At which biaxial strain in the (100) plane does the volume per atom of Zn5CdSe3S3 (Cm) reach 21.40 Å³, within 0.06 Å³? Calculations with LDA in VASP answer this. Runs are possible only at -1.5, 0, +1.5 and +3 %.

First run: at 0 %, the value is 20.98 Å³. The current value is too low. The next setting follows from physics, because stretching a crystal usually gives it more volume. We choose +1.5 %. It yields 21.40 Å³. This is close enough to the target of 21.40 Å³. The search is complete.